Target: a minimum direct gap of 5.614 eV for AlN (wurtzite), within 0.020 eV. Variable: biaxial strain in the (0001) plane. Method: G0W0@PBE in ABINIT. All calculations start from structures relaxed earlier with PBE. The settings at which a run can be performed are -1.5, -1, -0.5 and 0 %, and no intermediate values are available.

The first run, at 0 %, gives 5.498 eV. Because the starting setting lies at the edge of the range and its result is too low, the remaining settings all lie on one side. Of these, -1 % is run next and yields 5.725 eV.

The last two runs define a straight line that meets the target at about -0.51 %. At -0.5 %, the nearest setting available, the result is 5.612 eV. That lies within the tolerance, so no further run is needed. Total: three runs.

The following table records each run in the sequence in which it was performed.

| strain (%) | minimum direct gap (eV) |
|---|---|
| 0 | 5.498 |
| -1 | 5.725 |
| -0.5 | 5.612 |